### Screening crystals that contain nickel by maximum atomic spin moment

Goal: among 10 crystals that contain nickel, one with a maximum atomic spin moment of 2.657 μB, within 0.060 μB. Candidates run one by one with PBEsol in GPAW. Each candidate already has a calculated density of states near the Fermi level, listed below.

```
candidate            DOS within 0.2 eV of the Fermi level (states/eV per atom)
CoNiPt2 (P3m1)                                                            1.16
MnNiRuGe (F-43m)                                                          0.75
Fe2Co3Ni3 (Fmmm)                                                          0.84
CoNi4 (C2/m)                                                              1.28
FeNiPd2 (P2/m)                                                            0.99
Co2NiPt (Pmmm)                                                            1.10
NiCu (P4/nmm)                                                             1.08
MnFeNiPd (P4mm)                                                           0.72
CoNi3 (I4/mmm)                                                            1.27
Co2NiPt4Ir (P4/mmm)                                                       1.56
```

In earlier results for crystals that contain nickel, the maximum atomic spin moment is mostly smaller when the density of states near the Fermi level is higher. This is used to pick candidates.

First candidate: NiCu, maximum atomic spin moment 0.385 μB. That is too low, so the next candidate has a lower density of states near the Fermi level: MnFeNiPd, with 0.72 states/eV per atom. It gives 3.345 μB. The last two results, joined by a straight line, reach the target at a density of states near the Fermi level of approximately 0.80 states/eV per atom. The next candidate is therefore Fe2Co3Ni3 (0.84 states/eV per atom), giving 2.636 μB. It is within tolerance, so this is the crystal sought.